The runs below search for the biaxial strain in the (001) plane that gives Sr2TiRuO6 (I4/m) a mean nearest-neighbour distance of 2.117 Å, allowing 0.001 Å either way. They were done with MACE-MPA-0 in MACE. The data set contains runs for -0.5, 0, +0.5 and +1 %, and for no other settings.

The search starts at 0 %, where the result is 2.114 Å.

The current value is too low, and stretching a crystal usually moves its atoms apart. The search therefore moves to +0.5 %, which gives 2.117 Å.

This is within the tolerance, and the search ends after two runs.